**Band gap of LaHfNO2 (I2_12_12_1) versus strain along [010] under uniaxial stress: search for a target value**

For LaHfNO2 (I2_12_12_1), the strain along [010] under uniaxial stress giving a band gap of 2.23 eV (within 0.01 eV) is determined by PBEsol calculations in the unnamed plane-wave code. Calculations are available only at -2, -1, 0, +1 and +2 %.

Starting at -1 %, the result is 2.32 eV.

This is too high, and one run does not show which way to go. A second run at +1 % gives 2.45 eV.

A linear estimate from the last two runs gives about -2.4 %. The closest setting available is -2 %, which yields 2.23 eV.

This lies within the tolerance, and the search is complete.